The task is to find the biaxial strain in the (001) plane at which Al4As2PN (Cm) has a volume per atom of 19.256 Å³, within 0.050 Å³. Each trial is a GFN1-xTB calculation in tblite 0.8.0. Only the settings -3, -1.5, 0, +1.5 and +3 % can be computed. Intermediate values are not available.

We begin at +3 % and obtain 19.543 Å³.

Our value is too high at this stage. Since stretching a crystal usually gives it more volume, the next setting to try is +1.5 %, and it gives 19.285 Å³.

The value is now close enough to 19.256 Å³, and no further runs are needed.